This entry looks for a formation energy of −2.247 eV/atom, to within 0.100 eV/atom, among 13 crystals that contain silicon, calculating one candidate at a time with PBE+U in VASP 6.6.1.

Already available for every candidate is the mean atomic mass, listed here.

```json
[
  {"candidate": "GdNi8Si3", "structure": "C2/c", "mean atomic mass (u)": 59.25},
  {"candidate": "Ca8MnSi2O14", "structure": "C2", "mean atomic mass (u)": 26.23},
  {"candidate": "Gd3Pd2SiAs2", "structure": "Cmcm", "mean atomic mass (u)": 107.81},
  {"candidate": "TiNi4SiO8", "structure": "F-43m", "mean atomic mass (u)": 31.34},
  {"candidate": "GdGaNi2Si2", "structure": "Cmcm", "mean atomic mass (u)": 66.75},
  {"candidate": "Co2Si2O7", "structure": "C2/c", "mean atomic mass (u)": 26.00},
  {"candidate": "Ca2Co2SiO7", "structure": "P-42_1m", "mean atomic mass (u)": 28.18},
  {"candidate": "Mn3NiSiO7", "structure": "P6_3", "mean atomic mass (u)": 30.30},
  {"candidate": "Li2EuSiO4", "structure": "P3_121", "mean atomic mass (u)": 32.24},
  {"candidate": "CsNiSi3O8", "structure": "C2", "mean atomic mass (u)": 31.07},
  {"candidate": "EuYGaSi3", "structure": "Pnma", "mean atomic mass (u)": 65.81},
  {"candidate": "Eu4SiGeS8", "structure": "Pmc2_1", "mean atomic mass (u)": 68.93},
  {"candidate": "Ni3SiO5", "structure": "P4/nmm", "mean atomic mass (u)": 31.57}
]
```

Among crystals that contain silicon, a higher mean atomic mass has mostly gone with a higher formation energy in earlier results, so the choice is made with that in mind.

The search starts with Eu4SiGeS8, whose formation energy comes out at −1.699 eV/atom. Above target, so the next pick is GdNi8Si3, whose mean atomic mass, 59.25 u, is lower. Result: −0.560 eV/atom. GdNi8Si3 moves the value away from the target, contrary to the rule of thumb. The mean atomic mass alone does not decide the outcome, so the search continues. With the value too high, Co2Si2O7 comes next for its lower mean atomic mass of 26.00 u, and it gives −2.293 eV/atom. That meets the target: Co2Si2O7 comes out at −2.293 eV/atom. Total: three runs.